Target lattice parameter c of CaAgP (P-62m): determination of the share of P replaced by As

At which share of P replaced by As does the lattice parameter c of CaAgP (P-62m) reach 4.239 Å, within 0.005 Å? Calculations with PBEsol in VASP answer this. The accessible settings are limited to 0, 33.3, 66.7, 83.3 and 100 %.

At 66.7 %, the first result is 4.223 Å.

The value is too low. With only one run, the direction is unknown, so 83.3 % is tried next and gives 4.236 Å. This meets the target within the tolerance, and no further runs are needed.